## Finding the strain along [001] under uniaxial stress at which ZrTi3Si4Ge4 (C2) reaches a target volume per atom

The question is at which strain along [001] under uniaxial stress the volume per atom of ZrTi3Si4Ge4 (C2) reaches 15.523 Å³, within 0.006 Å³. This can be answered with calculations using PET-MAD-S 1.6 in UPET. Of all the settings one might want, only -1, -0.5, 0, +0.5 and +1 % can actually be computed.

I started at 0 %, which gives 15.556 Å³. Here it helps to recall that stretching a crystal usually gives it more volume. The value is currently too high, so the next run uses −1 % and gives 15.494 Å³. From a straight line through the two most recent results, the target should be at about −0.53 %. The run at −0.5 %, as close as possible to that, gives 15.524 Å³. That counts as a match for the target, and the search is finished after three runs.